Finding the biaxial strain in the (100) plane at which Pt2Si (I4/mmm) has the desired volume per atom

This search concerns Pt2Si (I4/mmm): which biaxial strain in the (100) plane brings its volume per atom to 15.59 Å³, within 0.02 Å³? Each run is a calculation with r2SCAN in the unnamed code. Runs may be made at 0, +1.2, +2.4 and +3.6 %. No other settings are possible.

The first run, at 0 %, gives 15.45 Å³. The value obtained is too low. Physically, stretching a crystal usually gives it more volume. The search accordingly proceeds to +1.2 %, with a result of 15.60 Å³. This is within the tolerance, and the search ends here. By interpolation between the runs, the exact value of 15.59 Å³ corresponds to about +1.12 %.